It was to be determined which of 8 point defects in crystals that contain selenium has a change in volume per atom of 1.223 % within 0.100 %. Candidates were calculated one after the other using VASP at the optB86b-vdW level. Values of distance to the site's neighbours from earlier calculations are collected below for all candidates.

```
candidate  crystal structure                                                                defect  mean distance to neighbours (Å)
Hf2TeSe2S               P3m1  Br-doped, +1.2% biaxial strain in the (0001) plane, cell of 24 atoms                            2.813
PdSe2                   Pa-3                                                                25% Co                            2.410
TiSe                    Pnma                                                                25% Sn                            3.014
Bi2TeSe2                R-3m                                                                25% As                            2.842
BiSeI                   Pnma                                                                25% As                            2.820
WTeSe                  P-6m2                                            Nb-doped, cell of 24 atoms                            2.779
TaSe2               P6_3/mmc                                                                 25% V                            2.519
PbSe               rock salt                                            Ru-doped, cell of 54 atoms                            2.603
```

Among point defects in crystals that contain selenium, a larger distance to the site's neighbours has mostly been found together with a larger change in volume per atom in earlier results. The choice of the next candidate is guided by this.

For PdSe2 with 25% Co, calculated first, the result was -5.298 %. The value falls short of the target. Accordingly, Ru-doped PbSe, whose distance to the site's neighbours is larger at 2.603 Å, was calculated next and yielded -1.905 %. A linear estimate from the last two results indicated a distance to the site's neighbours of about 2.781 Å. The nearest remaining candidate, Nb-doped WTeSe (2.779 Å), yielded 1.213 %. This crystal meets the tolerance and is recorded as the result of the search, which required three runs.